I wanted to find the thickness of a film with (11-20) faces at which GaBN2 (P3m1) had a minimum direct gap of 1.539 eV, to within 0.030 eV, and ran PBEsol calculations in VASP to find it. Only the settings 4.3, 5.7, 7.2 and 8.6 Å were available for runs, so I could not check anything in between.

At 7.2 Å, the first result was 2.107 eV. This was too high. With only one result I could not tell which way to move, so the second run was at 5.7 Å, giving 1.950 eV. Still not far enough, though the direction was right, so I continued to 4.3 Å. That gave 1.559 eV. At 4.3 Å the result was 1.559 eV, which met the target of 1.539 eV. That made three runs altogether.

The runs described above, in the order they were made, were as follows:

```
thickness (Å)  minimum direct gap (eV)
7.2                              2.107
5.7                              1.950
4.3                              1.559
```